## Locating a crystal with a given maximum zone-centre phonon frequency without LO shift among crystals that contain barium

Which of 12 crystals that contain barium has a maximum zone-centre phonon frequency without LO shift of 328 cm⁻¹, to within 40 cm⁻¹? We calculate the maximum zone-centre phonon frequency without LO shift with PBE in Quantum ESPRESSO 7.5, one candidate at a time.

From earlier calculations, the candidates have these values of volume per atom:

| candidate | structure | volume per atom (Å³) |
|---|---|---|
| Ba3BiAs | P6_3/mmc | 43.70 |
| BaTi2PbO6 | I4mm | 14.24 |
| Ba2Br2O | Cmmm | 31.69 |
| BaPbP | P-6m2 | 32.72 |
| Ba2SrTi3O9 | Pmm2 | 13.06 |
| Ba2NbAlO6 | Fm-3m | 13.02 |
| BaMgC2O6 | R-3m | 12.64 |
| BaO2 | I4/mmm | 17.21 |
| Ba2CaWO6 | I4/m | 15.15 |
| BaSrSO | R3m | 24.67 |
| BaCa2PbSe | P4/mmm | 38.32 |
| BaAlSiH | P3m1 | 21.10 |

In earlier results for crystals that contain barium, candidates with a larger volume per atom have mostly had a lower maximum zone-centre phonon frequency without LO shift, which points the search in a useful direction. The search begins with BaCa2PbSe, which gives 271 cm⁻¹. That is too low, so next we take a crystal with a smaller volume per atom: BaPbP, whose volume per atom is 32.72 Å³. It gives 189 cm⁻¹. Here the rule of thumb fails, since BaPbP moves the result away from the target. We bear in mind that the volume per atom is not all that counts and continue. To bring the value up, we pick Ba2Br2O, whose volume per atom of 31.69 Å³ is smaller. This yields 347 cm⁻¹. That matches 328 cm⁻¹ within the tolerance, so this crystal is the one sought, found after three runs.